**Finding the strain along [001] under uniaxial stress that gives ZrC (rock salt) the wanted volume per atom**

The task here is to find the strain along [001] under uniaxial stress at which ZrC (rock salt) has a volume per atom of 13.17 Å³, allowing 0.02 Å³ either way. The calculations use PET-MAD-S 1.6 in UPET. For this question, I am limited to 0, +1.5, +3 and +4.5 %.

I begin at +3 %, which gives 13.44 Å³. My result is too high at this point. Since stretching a crystal usually gives it more volume, the next setting should be +1.5 %. It gives 13.31 Å³.

From the last two runs, a straight line suggests about -0.1 %. I take 0 %, the nearest available setting, which gives 13.18 Å³. This result lies within the tolerance of the target value, so no further run is needed.